We want to know at which biaxial strain in the (0001) plane the mean nearest-neighbour distance of TiMoN2 (P-3m1) comes to 2.157 Å, allowing a deviation of 0.001 Å. Calculations with PET-OMat-S in UPET give the answer. Calculations are available at 0, +0.5, +1 and +1.5 % and at no other settings.

A first calculation at +0.5 % yields 2.151 Å.

At this point the value is too low. It is known that stretching a crystal usually moves its atoms apart, so the search moves to +1 %. The result there is 2.154 Å.

If we draw a straight line through the last two results, it meets the target at roughly +1.50 %. We use the closest setting, +1.5 %, and obtain 2.157 Å.

With this result close enough to 2.157 Å, the search ends after three runs.